Calculations with MEAM in LAMMPS were used to determine at which biaxial strain in the (110) plane the strain normal to the plane of Rh (fcc) comes to 0.6 %, within 0.1 %. Runs are available at -2, -1, +1 and +2 % and at no other settings, which means the setting in question can only be one of these.

The search begins at -2 %, where the result is 1.4 %.

It is known that a crystal that is stretched in a plane usually gets thinner across it. With the current value too high, this pointed the search toward +1 %, and the run there gave -0.6 %.

From a straight line through the last two runs, the target should be reached at about -0.8 %. The next run is therefore made at -1 %, the nearest setting available, and gives 0.6 %.

This lies within the tolerance, so the search ends here after three runs.